Here we ask which of 11 crystals that contain magnesium comes within 0.1 eV of a band gap of 3.5 eV. Calculations with HSE06@PBE in GPAW 26.7.0 are run for one candidate after another. The atomic positions and cell shapes were relaxed in advance, using PBEsol.

For every candidate, the mean atomic mass is known in advance and listed below.

```
candidate	structure	mean atomic mass (u)
Mg5ZnSe6	C2/m	55
Na2MgF4	I4/mmm	21
Mg4TeSe3	P3m1	58
MgSn2O5	Cmcm	43
MgHgSe2	P-4m2	96
MgZn2Se2S	I-4m2	58
Mg2Zn4Ga3InO12	Pm	38
MgGe2PbN4	Cm	54
LiMgP	half-Heusler	21
Li4Mg3ZnAs4	P-43m	39
MgAl3GaCdO8	R3m	30
```

For crystals that contain magnesium, earlier results point to an opposite trend: a higher mean atomic mass mostly means a smaller band gap. That trend guides our choice.

1. We begin with MgHgSe2, which gives 1.5 eV.
2. Too low. The next candidate should have a lower mean atomic mass, so we pick Mg4TeSe3, with 58 u, and get 2.5 eV.
3. The value lies below the target, so we turn to MgSn2O5, whose mean atomic mass of 43 u is lower. It comes out at 3.6 eV.

This is the crystal we were looking for.